The task was to set the biaxial strain in its plane so that Ge2TeSeS2 (single layer) had a mean nearest-neighbour distance of 2.4452 Å, within 0.0010 Å. Calculations with LDA in VASP answered it. The available settings were -1.6, -0.8, 0, +0.8 and +1.6 %. No others could be used.

The search began at 0 %, which gave 2.4530 Å.
Stretching a crystal usually moves its atoms apart. The value so far was too high, so this fixed the side to search. We ran -0.8 % and obtained 2.4483 Å.
A straight line through the last two runs reached the target at about -1.33 %. The nearest available setting was -1.6 %. It gave 2.4447 Å.
This was within the tolerance. The search stopped.